## Share of Se replaced by Te and the density of Ge3PbSe3S (Pm)

For Ge3PbSe3S (Pm), the share of Se replaced by Te is sought at which the density equals 6.19 g/cm³, with a tolerance of 0.02 g/cm³. The values are obtained from calculations with rev-vdW-DF2 in Quantum ESPRESSO. The set of permitted settings comprises 0, 33.3, 66.7 and 100 % and nothing beyond these.

The first run, at 33.3 %, gives 6.06 g/cm³. This value is too low, and a single run does not indicate in which direction to proceed. A second run is therefore made at 0 %, giving 5.96 g/cm³. A straight line through the last two runs reaches the target at about 77 %. The nearest available setting is 66.7 %, which gives 6.19 g/cm³. This agrees with the target within the tolerance, so no further calculation is required.

The runs described above are listed in the following table in the order in which they were carried out.

```
share replaced (%)  density (g/cm³)
33.3                           6.06
0                              5.96
66.7                           6.19
```